The aim is the shear strain between [110] and [001] at which PtSnS (P2_13) has a band gap of 0.64 eV, within 0.01 eV. Runs with PBEsol in GPAW are used to find it. Runs are available only at 0, +1.12, +2.25 and +3.38 %.

The first run, at +1.12 %, gives 0.62 eV. Since the value is too low and its trend unknown, the next run goes to 0 % and gives 0.64 eV. The value is close enough to the target, so no further run is needed. The search took two runs.